# Search over share of Ga replaced by In for a chosen lattice parameter a of GaSn (I-4m2)

At which share of Ga replaced by In does the lattice parameter a of GaSn (I-4m2) reach 5.68 Å, within 0.02 Å? I answer this with PBE calculations in the unnamed code. The workflow only runs at a fixed set of settings, so I can choose among 0, 33.3, 66.7 and 100 % and no other values.

My first run is at 66.7 % and gives 5.82 Å. The value is above the target. With a single run I cannot tell which direction lowers it, so I try 0 % next and get 5.54 Å. From the last two runs, a linear estimate gives roughly 33 %. I use 33.3 %, as close as the settings allow, and get 5.68 Å. With that, the target is met and no further runs are needed.